The mean nearest-neighbour distance of CoNi4Cu2Pt (P3m1) should come to 2.4879 Å, within 0.0020 Å. The question is which pressure achieves this. Runs with EAM in LAMMPS 22 Jul 2025 are used to find out. Only 0, 2.5, 5 and 7.5 GPa can be used. Other settings are not available for runs.

The first run is at 5 GPa. It gives 2.4755 Å. The value so far is too low. It is known that pressure usually brings the atoms closer together. The next setting is therefore 0 GPa. It gives 2.5030 Å.

The last two runs define a straight line. It meets the target near 2.7 GPa. The run is made at 2.5 GPa, the nearest setting, and gives 2.4888 Å. This is within the tolerance. The search ends.